# The uniaxial stress of H4C9N2O (C2/m) as the strain along [100] under uniaxial stress is varied

The aim was a uniaxial stress of 0.027 GPa for H4C9N2O (C2/m), within 0.008 GPa, by varying the strain along [100] under uniaxial stress. Calculations used SevenNet-0+D3(BJ) in SevenNet. Only -2, -1, +1 and +2 % are available as settings for the runs.

We started at +2 %. This gives 0.056 GPa. The current result is too high. Because more stretching needs more tensile stress, the search moved to -1 %, which gave -0.007 GPa.

A straight line through the last two runs reaches the target at about +0.6 %. The nearest available setting is +1 %, which gives 0.025 GPa. The result is close enough to 0.027 GPa, so no further runs were needed.